This search looks for the strain along [0001] under uniaxial stress giving ZnS (P6_3mc) a mean nearest-neighbour distance of 2.318 Å, with a tolerance of 0.001 Å. Each run is a PBEsol calculation in VASP 6.6.1. For reference, the available settings are -0.75, 0, +0.75 and +1.5 %, and no others.

Starting at 0 %, the result is 2.320 Å. Because stretching a crystal usually moves its atoms apart, and the current value is too high, -0.75 % is the setting to try next. It gives 2.314 Å. Neither -0.75 % nor 0 % is close enough, although 2.318 Å lies between their results and no setting exists in between. The nearer of the two is 0 %, at 2.320 Å. A linear estimate gives roughly -0.25 % for the target.